The share of Si replaced by Al at which Co2NiPtSi4 (Pm) has a lattice parameter a of 5.2774 Å (tolerance 0.0020 Å) is determined from a series of PET-OMat-S calculations with UPET. Calculations are available only at 0, 6.25, 12.5 and 25 %.

Starting at 0 %, the value obtained is 5.2486 Å.
The value from the first run, taken at the outermost setting, was too low. This left one side of the range open, and 12.5 % was tried next, with the result 5.2762 Å.
The deviation from the target 5.2774 Å is within the tolerance, so the search stops here.